Which of 11 crystals that contain rubidium has a minimum direct gap of 0.970 eV, within 0.200 eV? The minimum direct gap is calculated for one candidate at a time with PBEsol in Quantum ESPRESSO.

We know the mean atomic mass of all candidates beforehand. It is given in the table.

```
candidate          mean atomic mass (u)
Rb2PtF6 (P-3m1)                   53.33
RbLiMgF4 (P4/mmm)                 27.53
Rb2NaInF6 (Fm-3m)                 42.27
Rb2Se3 (Cmc2_1)                   81.57
RbKH2 (P4/mmm)                    31.65
Rb3Sb2Cl9 (P321)                  58.50
Rb2KBiF6 (Fm-3m)                  53.30
Rb2PdBr6 (Fm-3m)                  84.09
RbK2SbCl6 (Fm-3m)                 49.81
RbF (zinc blende)                 52.23
Rb2BrCl (P4/mmm)                  71.57
```

Among crystals that contain rubidium, a higher mean atomic mass has in earlier results mostly gone together with a smaller minimum direct gap. The search draws on this tendency. The search starts with Rb2BrCl. The result is 4.331 eV. The value lies above the target. A higher mean atomic mass is called for, and Rb2PdBr6, at 84.09 u, gives 0.420 eV. A straight line through the last two results puts the target at a mean atomic mass of about 82.33 u. Among the remaining candidates, Rb2Se3 comes nearest with 81.57 u, and it gives 0.877 eV. The tolerance is satisfied. The search ends with this crystal.